The question was at which pressure the heat capacity at 300 K of NaF (rock salt) would be 23.45 J/(K·mol of atoms), with a tolerance of 0.08 J/(K·mol of atoms). It was answered by runs with PBEsol in Quantum ESPRESSO 7.5. The runs were restricted to the following settings: 0, 1.5, 3, 4.5 and 6 GPa.

A first calculation at 0 GPa yielded 23.66 J/(K·mol of atoms).
At the outermost setting, the first run had returned a value above the target. The search continued on the one remaining side with 3 GPa, which gave 22.94 J/(K·mol of atoms).
From the last two runs, a linear estimate placed the target at roughly 0.9 GPa. The nearest setting available was 1.5 GPa, which gave 23.26 J/(K·mol of atoms).
No setting met the tolerance. The target of 23.45 J/(K·mol of atoms) fell between the results for the neighbouring settings 0 GPa and 1.5 GPa, yet both missed it. 1.5 GPa came closest, at 23.26 J/(K·mol of atoms). Linear interpolation between the two placed the target at about 0.8 GPa.